The question addressed here is at which strain along [1-100] under uniaxial stress the volume per atom of Co2NiRuSi8 (R3m) comes to 13.438 Å³, allowing a deviation of 0.008 Å³. Calculations with PBE, run in VASP, are used to answer it. Because runs are possible only at -3, -2, -1 and 0 %, any setting outside this list lies beyond what the data set can address.

The first run, at 0 %, gives 13.492 Å³. The value so far was too high, and since stretching a crystal usually gives it more volume, the search moved to -1 %, which gave 13.455 Å³. That step moved toward the target without reaching it. Going further in the same direction, the run at -2 % gives 13.415 Å³. Although the target of 13.438 Å³ lies between the results of -2 % and -1 %, which are neighbours among the available settings, neither result is within the tolerance, so no setting was found. Of the two, -1 % is closer, at 13.455 Å³, and a straight line through both results reaches the target near -1.4 %.